### Finding the pressure that gives ZrSi2O6 (C222) a target density

The goal is the pressure that brings the density of ZrSi2O6 (C222) to 2.72 g/cm³, within 0.01 g/cm³. We calculate with PBEsol in VASP 6.6.1. A run is possible at 0, 2, 4 and 8 GPa, and at no setting in between or beyond.

Starting at 0 GPa, the calculation gives 2.61 g/cm³.

So far the result is too low. Because pressure raises the density, the next run uses 4 GPa and obtains 2.72 g/cm³.

This lies within the tolerance, so the search stops.